This search concerns Sr2Al5Ga3 (P2). We want its density to come to 4.222 g/cm³, within 0.010 g/cm³, by choosing the pressure. Each setting is calculated with PBE+D3(BJ) in CP2K 2026.2. Only a fixed set of settings is available. These are 0, 1, 2, 3 and 4 GPa.

We begin with 0 GPa. This gives 4.060 g/cm³. So far the result is too low. Since pressure raises the density, we move to 1 GPa. The result is 4.129 g/cm³. Draw a straight line through the last two results. It meets the target near 2.3 GPa. The closest setting we can use is 2 GPa, which gives 4.197 g/cm³. We moved toward the target but did not reach it. We continue to 3 GPa. This gives 4.262 g/cm³. The settings 2 GPa and 3 GPa sit next to each other, and 4.222 g/cm³ lies between their results. The tolerance is not met by either. The nearest result is 4.197 g/cm³, from 2 GPa. A straight line through both results crosses 4.222 g/cm³ at about 2.4 GPa.

The next table collects the runs described so far. They are listed in the order they were made.

```
pressure (GPa)	density (g/cm³)
0	4.060
1	4.129
2	4.197
3	4.262
```